Finding the biaxial strain in the (100) plane that gives Si7C (Amm2) a chosen mean nearest-neighbour distance

For Si7C (Amm2), we search for the biaxial strain in the (100) plane that brings the mean nearest-neighbour distance to 2.151 Å, allowing a deviation of 0.002 Å. All runs use PBEsol in VASP 6.6.1. Only the following settings are available for runs: -1.2, 0, +1.2 and +2.4 %.

The first run, at 0 %, gives 2.138 Å. At this stage the value is too low. Physics helps with the next step: stretching a crystal usually moves its atoms apart. We therefore choose +2.4 %, which gives 2.164 Å. If the value changes linearly, the target lies at about +1.2 %. So we take +1.2 %, the nearest setting, and find 2.151 Å. Since this is within the tolerance, the search is finished after three runs.